Which of 12 crystals of three elements has a minimum direct gap of 2.919 eV, within 0.100 eV? To answer this, we calculated the minimum direct gap of the candidates one at a time, with LDA in FLEUR MaX-R8.1. The structures used here were relaxed beforehand with r2SCAN. The table below gives the mean atomic mass of each candidate, which was known before the search began.

```
candidate	mean atomic mass (u)
Cs2HI (P4/mbm)	98.4
SiGe3O8 (P2/m)	31.2
MgZn3F8 (Immm)	31.0
Zn2SeS (P3m1)	60.4
CsCd4P3 (P4/mmm)	84.4
ZnBeSe2 (Pmc2_1)	58.1
AlAgO2 (P3m1)	41.7
MgZnO2 (Pmmn)	30.4
K2PdCl4 (P4/mmm)	46.6
CsMnBi (P4/nmm)	132.3
HfSnO4 (I4_1/a)	60.2
Hf3TiO8 (Pm-3m)	59.3
```

Earlier results for crystals of three elements show that those with a higher mean atomic mass mostly have a smaller minimum direct gap, and this was used to guide the choice of candidates.

For SiGe3O8, the first candidate, the minimum direct gap turned out to be 2.278 eV. With the value below the target, we moved to MgZnO2, whose mean atomic mass of 30.4 u is lower, and found 2.921 eV. The search therefore stopped with this crystal as the one being looked for.